The question is at which share of Ti replaced by Hf the lattice parameter c of TiN (WC type) reaches 2.875 Å, within 0.010 Å. Calculations with PBEsol in VASP answer it. Runs are available only at the following settings: 0, 33.3, 66.7 and 100 %.

Run one is at 0 %. It gives 2.676 Å. The first setting tried was the outermost one available. The value it produced was too low. Only one direction is left open. The next run uses 66.7 % and returns 2.808 Å.

The direction was right, the step too short. A run at 100 % goes further. The result is 2.872 Å. The result matches the target of 2.875 Å within the tolerance. The search stops after three runs.